# The minimum direct gap of crystals that contain cadmium and the search for a target value

For a set of 8 crystals that contain cadmium, the task is to find one with a minimum direct gap of 0.5 eV, within 0.1 eV. Candidates are calculated one by one with SCAN+rVV10 in VASP 6.6.1. Values of formation energy from earlier calculations are collected for all candidates in the following table.

| candidate | formation energy (eV/atom) |
|---|---|
| CdSiAs2 (I-42d) | -0.15 |
| CdSe (P6_3/mmc) | -0.57 |
| MgCd3Se2S2 (R3m) | -0.93 |
| CdSe (zinc blende) | -0.67 |
| CdAg2SiTe4 (I-42m) | -0.14 |
| Zn3CdSe4 (P-4m2) | -0.73 |
| CdSe (wurtzite) | -0.67 |
| MgCd2SeS2 (Imm2) | -1.02 |

For crystals that contain cadmium, earlier results show that a higher formation energy mostly goes with a smaller minimum direct gap, and the choice of candidates followed this trend. The first calculation, for CdSe (wurtzite), gives 1.0 eV. The value lies above the target. The next candidate, CdSiAs2, has a higher formation energy of -0.15 eV/atom and gives 1.1 eV. Against the rule of thumb, CdSiAs2 gives a result further from the target. The formation energy alone therefore does not decide the outcome, and the search goes on. Since the value is too high, the next candidate is CdAg2SiTe4, with a higher formation energy of -0.14 eV/atom. Its result is 0.5 eV. The search stopped here, since this crystal gives the required value within the tolerance.